This search looks for the strain along [010] under uniaxial stress at which the uniaxial stress of Co2NiRh (Pmm2) equals -3.512 GPa within 0.800 GPa. Each run is a PBE calculation in VASP. The workflow only runs at a fixed set of settings, so I can choose among -2.4, -1.2, +1.2 and +2.4 % and no other values.

At +2.4 %, the first calculation yields 7.253 GPa.

At this point the result was too high. It is known that more stretching needs more tensile stress, so the next run used -1.2 % and gave -3.870 GPa. With that, the target is met and no further runs are needed.